# Finding the strain along [010] under uniaxial stress that gives BaSrHfSnO6 (Pmmm) the wanted transverse strain

The task here is to find the strain along [010] under uniaxial stress at which BaSrHfSnO6 (Pmmm) has a transverse strain of -0.310 %, allowing 0.040 % either way. The calculations use r2SCAN+SOC in the unnamed code. For this question, I am limited to -1.6, -0.8, +0.8 and +1.6 %.

A run at +1.6 % comes first, and it yields -0.387 %. My result is too low at this point. Since a crystal that is stretched in one direction usually shrinks across it, the next setting should be -0.8 %. It gives 0.204 %. The target lies between the results at -0.8 % and +1.6 %, so I try +0.8 %, which lies between them. It gives -0.196 %. I have to stop here without a setting that works. The target, -0.310 %, falls between the results for +0.8 % and +1.6 %, and these are adjacent settings. The nearer result belongs to +1.6 % (-0.387 %). Linear interpolation gives about +1.28 % for the target.